Calculations with PET-OMat-S in UPET 0.3.1 are used to identify which of 9 crystals that contain nitrogen has a maximum zone-centre phonon frequency without LO shift of 746.08 cm⁻¹, to within 10.00 cm⁻¹. They are done one candidate at a time. Values of the mean nearest-neighbour distance from earlier calculations are available for all candidates and are listed below.

| candidate | mean nearest-neighbour distance (Å) |
|---|---|
| ZnSnN2 (R-3m) | 2.25 |
| HfN (NiAs type) | 2.30 |
| ZrHf2RuN4 (Pmmm) | 2.22 |
| Al2GaInN4 (P-4m2) | 1.96 |
| MgSiN2 (R3m) | 1.80 |
| NiSnN2 (P3m1) | 2.02 |
| AlSbPN (P3m1) | 2.14 |
| TaMo7N8 (P3m1) | 2.17 |
| BSbN2 (R3m) | 1.74 |

Among crystals that contain nitrogen, a larger mean nearest-neighbour distance has mostly been found together with a lower maximum zone-centre phonon frequency without LO shift in earlier results. The search makes use of this. For NiSnN2, taken first, the result is 522.27 cm⁻¹. Too low. We move to a smaller mean nearest-neighbour distance and take BSbN2, whose mean nearest-neighbour distance is 1.74 Å. The result is 882.01 cm⁻¹. A linear estimate from the last two results suggests a mean nearest-neighbour distance of about 1.85 Å. The closest remaining candidate is MgSiN2, at 1.80 Å, which yields 1018.51 cm⁻¹. The result for MgSiN2 moved away from the target, against the rule of thumb, so the mean nearest-neighbour distance is not all that counts. The search continues. Since the value lies above the target, Al2GaInN4 follows, with its larger mean nearest-neighbour distance of 1.96 Å. It yields 744.55 cm⁻¹. This crystal is therefore the one that was sought, and the search ends here.